The aim is to find, among 16 films that contain silicon, one with a work function of 3.9 eV within 0.1 eV. Candidates are calculated one after the other with LDA in SIESTA 5.4.2.

The mean nearest-neighbour distance of each candidate, known from earlier calculations, is listed below.

```
candidate         crystal structure                     film  mean nearest-neighbour distance (Å)
Ni4Si3Ge(100)                     –  10 Å, Ge at the surface                               2.2766
FeCoSi4(110)                      –   8 Å, Co at the surface                               2.2749
Zr9Ga2Si4(100)                    –  11 Å, Ga at the surface                               2.6413
TiNbNi2Si4(100)                   –   8 Å, Nb at the surface                               2.3704
TiSiGe(100)                    Fdd2                    3.7 Å                               2.4798
Cu3Au3Si2(100)                    –   7 Å, Au at the surface                               2.4721
CaSiGe(11-20)                   R3m                    7.8 Å                               2.5730
Zr9Si4As2(100)                    –  11 Å, As at the surface                               2.6529
NiPdSi2(100)                   P2_1                    4.5 Å                               2.3613
SiC(10-10)                NiAs type                    5.0 Å                               1.9652
BaSi(001)                      Cmcm                    4.1 Å                               2.8008
NiPtSi2(100)                 Pmn2_1                    5.2 Å                               2.2791
NiPtSiGe(110)                Pmc2_1                    9.1 Å                               2.3168
AlNi4Si3(100)                     –  10 Å, Al at the surface                               2.2657
Hf3NiPd3Si2(001)                  –  11 Å, Ni at the surface                               2.4724
HfPdSi(001)                       –  11 Å, Si at the surface                               2.5319
```

Since earlier results for films that contain silicon mostly pair a larger mean nearest-neighbour distance with a smaller work function, the candidates are chosen accordingly.

The first candidate is CaSiGe(11-20), with a work function of 3.1 eV.

Below the target, the search moves to a smaller mean nearest-neighbour distance and takes NiPdSi2(100) (2.3613 Å). This gives 5.0 eV.

Joining the last two results by a straight line gives about 2.4839 Å as the mean nearest-neighbour distance for the target. TiSiGe(100), with 2.4798 Å, is nearest among those left and gives 4.0 eV.

This crystal meets the target of 3.9 eV within the tolerance, and the search stops.